Which of 11 crystals of space group R32 has a band gap of 2.895 eV, within 0.200 eV? We calculate the band gap with LDA in GPAW, one candidate at a time. The structures used here come from an earlier relaxation with PBEsol.

We already know the mean atomic mass of all candidates. They are listed below.

| candidate | mean atomic mass (u) |
|---|---|
| ScAlO3 | 24 |
| Ta3Nb3Sn2 | 132 |
| KLiBi2O6 | 56 |
| NaLiTa2Se6 | 87 |
| NaLiTa2S6 | 58 |
| BaZrAl2O6 | 38 |
| Ta3Nb3Ge2 | 121 |
| AlGaO3 | 29 |
| BaAl2SnO6 | 41 |
| NaLiTa2O6 | 49 |
| ZnAu5 | 175 |

Earlier results for crystals of space group R32 show that those with a higher mean atomic mass mostly have a smaller band gap. We use this to guide the choice.

1. Starting with NaLiTa2S6, we get a band gap of 0.000 eV.
2. That is too low, so the next candidate should have a lower mean atomic mass: ScAlO3, with 24 u. It gives 4.302 eV.
3. Drawing a straight line through the last two points, we expect the target at a mean atomic mass of about 35 u. We pick BaZrAl2O6, whose mean atomic mass of 38 u is nearest, and get 3.030 eV.

That is close enough to the target of 2.895 eV, so the search ends with this crystal after three runs.